# Finding the share of Mg replaced by Zn that gives Mg4Te2SeS (Pm) a chosen lattice parameter a

For Mg4Te2SeS (Pm), we look for the share of Mg replaced by Zn that gives a lattice parameter a of 6.980 Å, to within 0.003 Å. Each run is a PBEsol calculation in VASP 6.6.1. Only the settings 0, 25, 50, 75 and 100 % are open to calculation, and no values in between can be tried.

At 75 %, the starting point, the result is 6.842 Å. We are below the target, and one run cannot show the way. A second run, at 100 %, gives 6.707 Å. The last two points, joined by a straight line, reach the target at about 49 %. At 50 %, the nearest setting, the result is 6.943 Å. Right direction, not far enough. At 0 %, one step further, the result is 6.987 Å. The target is caught between 0 % and 50 %. A run at 25 %, in between, gives 6.979 Å. This is within the tolerance, and the search ends here after five runs. Between the runs, interpolation gives about 21.9 % as the setting for exactly 6.980 Å.

All of these runs are gathered in the table that follows, listed in the order in which they were done.

```
share replaced (%)  a (Å)
75                  6.842
100                 6.707
50                  6.943
0                   6.987
25                  6.979
```